## Screening crystals of three elements by transverse speed of sound

Which of 9 crystals of three elements has a transverse speed of sound of 4.060 km/s, within 0.090 km/s? Candidates are calculated one at a time, using MACE-MPA-0 in MACE. The volume per atom of every candidate is known from earlier calculations. It is listed below.

| candidate | volume per atom (Å³) |
|---|---|
| TaAlFe2 (Heusler) | 12.926 |
| YZrN2 (R-3m) | 13.347 |
| TiIrAs (half-Heusler) | 17.680 |
| CoCuPd (P3m1) | 13.089 |
| Ca2GeO4 (Pbam) | 12.275 |
| SiSn3O8 (P2/m) | 11.380 |
| Cu4PdSn (C2) | 14.137 |
| GdAuSn (half-Heusler) | 26.057 |
| Al2In3As5 (Imm2) | 26.935 |

Earlier results cover crystals of three elements. In these, the transverse speed of sound is mostly lower where the volume per atom is larger. The search uses this as a guide.

First up: TiIrAs, with a calculated transverse speed of sound of 2.081 km/s.

The value lies below the target. A candidate with a smaller volume per atom is needed. SiSn3O8, at 11.380 Å³, gives 3.980 km/s.

The result matches 4.060 km/s. This crystal is the answer.